Aim: find the biaxial strain in the (001) plane at which PtIrGe2 (Pmc2_1) has a mean nearest-neighbour distance of 2.486 Å, within 0.001 Å. Calculations with PET-OMat-S in UPET. Settings that can be run are limited to -1.6, -0.8, 0, +0.8 and +1.6 %.

Starting at -0.8 %, the result is 2.491 Å.

So far the value is too high. The next run uses -1.6 %, chosen because stretching a crystal usually moves its atoms apart. It gives 2.486 Å. The target was 2.486 Å, and this result is within tolerance. Done.